To settle which biaxial strain in the (001) plane yields an in-plane stress of −6.3 GPa for Ba2ZrTiO6 (P4mm), within 0.6 GPa, a series of PBE calculations was run in VASP. Because runs can only be performed at -2, -1, +1 and +2 %, the question comes down to choosing among these settings.

Starting at +2 %, the calculation returns 5.5 GPa. So far the result is too high. Physics offers a guide here: more stretching needs more tensile stress. Following that hint, the next run uses −1 % and yields −3.0 GPa.

On a linear estimate, the target lies at about −2.2 %. The nearest setting that can be used is −2 %, and it gives −6.2 GPa. With that, the target of −6.3 GPa is met within the tolerance, and three runs turned out to be enough.